**Finding the strain along [010] under uniaxial stress that gives ZrO2 (P2_1/c) a target mean nearest-neighbour distance**

Which strain along [010] under uniaxial stress brings the mean nearest-neighbour distance of ZrO2 (P2_1/c) to 2.093 Å within 0.001 Å? PET-MAD-S 1.6 runs in UPET decide it. Only -1.5, -0.75, 0, +0.75 and +1.5 % are available as settings.

Beginning at 0 %: 2.086 Å. So far the value is too low. It is known that stretching a crystal usually moves its atoms apart, so the next run uses +1.5 % and gives 2.098 Å. The last two points, joined by a straight line, give about +0.88 %. Closest available is +0.75 %, giving 2.092 Å. That meets the target of 2.093 Å within tolerance after three runs. Search complete.